We vary the biaxial strain in the (001) plane for NbW2Mo (Pmmm). The goal is a volume per atom of 16.228 Å³, within 0.010 Å³. The calculations use PBE in GPAW 26.7.0. Settings in between cannot be run. The allowed settings are -1.5, -1, -0.5 and 0 %.

The first run is at -1.5 %. It gives 16.131 Å³. Our value is too low. It is known that stretching a crystal usually gives it more volume. This points to -1 % as the next setting. With -1 %, the value is 16.225 Å³. This value is close enough to the target. No further runs are needed.